Using Quantum ESPRESSO 7.5 with PBEsol, candidates from 8 crystals of space group P2_13 are calculated one by one until one has a net spin moment per atom of 1.2 μB within 0.1 μB.

The mean nearest-neighbour distance of each candidate is known from earlier calculations, as listed below.

<table>
<tr><th>candidate</th><th>mean nearest-neighbour distance (Å)</th></tr>
<tr><td>LiCrF3</td><td>1.971</td></tr>
<tr><td>MnSi</td><td>2.259</td></tr>
<tr><td>MnPb</td><td>2.813</td></tr>
<tr><td>CrGe</td><td>2.380</td></tr>
<tr><td>LiMnF3</td><td>1.961</td></tr>
<tr><td>FeGe</td><td>2.343</td></tr>
<tr><td>LiFeF3</td><td>1.959</td></tr>
<tr><td>MnGe</td><td>2.387</td></tr>
</table>

The choice is guided by earlier results for crystals of space group P2_13: where the mean nearest-neighbour distance is larger, the net spin moment per atom is mostly larger too. For CrGe, the first candidate, the net spin moment per atom is 0.4 μB. Since the result falls short of the target, MnPb follows, with a larger mean nearest-neighbour distance of 2.813 Å, and yields 1.6 μB. Since the result exceeds the target, MnGe follows, with a smaller mean nearest-neighbour distance of 2.387 Å, and yields 1.0 μB. Search closed without a match. Based on the results so far and the rule guiding the search, the wanted crystal should have a mean nearest-neighbour distance between 2.387 Å and 2.813 Å, but no untried candidate falls in that range. The closest result was that of MnGe, at 1.0 μB.